Calculations with PET-OMat-S in UPET 0.3.1 are used to find the biaxial strain in the (0001) plane at which the in-plane stress of LaLuO3 (P3m1) comes to -2.274 GPa, within 0.500 GPa. The runs are limited to -2, -1, +1 and +2 %, and no other settings can be calculated.

A first run was made at -2 %, giving -5.592 GPa. Because more stretching needs more tensile stress, a value that is too low indicates on which side the next setting should lie. The run is therefore made with +1 %. It gives 2.500 GPa.

According to a straight line through the last two points, the target lies at about -0.8 %. A run at the nearest setting, -1 %, yielded -2.623 GPa. As the target is reached within the tolerance, the search is stopped. Three runs were made in all.